# Finding a match for a given mean nearest-neighbour distance in crystals of space group R3

Task: find which of 10 crystals of space group R3 has a mean nearest-neighbour distance of 1.939 Å, within 0.020 Å. The mean nearest-neighbour distance is calculated for one candidate at a time, with SevenNet-l3i5 in SevenNet 0.13.0.

The mean atomic mass of each candidate is already known:

```
candidate    mean atomic mass (u)
Al4GaIn3O12                  35.7
LiTa2CuO6                    52.8
AlBi3O6                      75.0
ScAlGaBiO6                   44.7
Zn6Se5S                      68.3
ScTiAl2O6                    24.3
MgHgGeSnO6                   51.2
Co3NiSi4                     43.5
Nb3AlPtMo3                   98.6
ScIn5N6                      58.6
```

Guide for the choice: among crystals of space group R3, a higher mean atomic mass has mostly come with a larger mean nearest-neighbour distance in earlier results.

1. Run 1 is ScAlGaBiO6. The mean nearest-neighbour distance comes out at 1.998 Å.
2. Too high. We choose Co3NiSi4, with a lower mean atomic mass of 43.5 u. It gives 2.323 Å.
3. For Co3NiSi4 the result moved away from the target. The mean atomic mass is a rough guide only. We continue. As the value is too high, the search moved to a lower mean atomic mass, taking ScTiAl2O6 (24.3 u). The outcome was 1.921 Å.

This is the crystal that was looked for. The search ends after three runs.